Using UPET 0.3.1 with PET-OMAD-S, we go through 16 crystals that contain nitrogen, one at a time, to find a density of 6.1 g/cm³ within 0.4 g/cm³. Here are the candidates together with their known mean atomic mass.

| candidate | structure | mean atomic mass (u) |
|---|---|---|
| Hf5TiN6 | P4/mmm | 85.4 |
| Ta2Nb5WC2N6 | I4mm | 69.9 |
| AlB2N3 | R32 | 15.1 |
| Sc4GaN5 | R-3m | 32.0 |
| AlB2N3 | Cm | 15.1 |
| TaMoN | R3m | 97.0 |
| Al3Ga3P5N | Pmm2 | 38.2 |
| Ba3BiN | P6_3/mmc | 127.0 |
| Al6As2PN3 | P31m | 32.1 |
| Ge2N2O | Cmc2_1 | 37.9 |
| Ta2Nb2CN3 | I4/mmm | 75.2 |
| YScInN3 | C2/m | 48.5 |
| Hf3Ti4N7 | C2/m | 58.9 |
| HfWCN | P31m | 97.1 |
| VWN2 | Imm2 | 65.7 |
| B3AsPN | P3m1 | 25.4 |

We let earlier results for crystals that contain nitrogen guide the choice. In those, the ones with a higher mean atomic mass mostly have a higher density.

For HfWCN, the first candidate, we obtain 14.6 g/cm³.

Since the result is above the target, we pick a crystal with a lower mean atomic mass, namely Sc4GaN5 (32.0 u). It gives 4.9 g/cm³.

The last two results, joined by a straight line, call for a mean atomic mass of about 40.1 u. We take Al3Ga3P5N, the nearest remaining match at 38.2 u, and get 3.4 g/cm³.

The result for Al3Ga3P5N moved away from the target, against the rule of thumb, so the mean atomic mass is not all that counts. The search goes on. Since the result is below the target, we pick a crystal with a higher mean atomic mass, namely Hf3Ti4N7 (58.9 u). It gives 9.5 g/cm³.

A linear estimate from the last two results points to a mean atomic mass near 47.4 u. Among those left, YScInN3 is closest with 48.5 u, and its result is 6.3 g/cm³.

That meets the target of 6.1 g/cm³, and this crystal is the one we were after.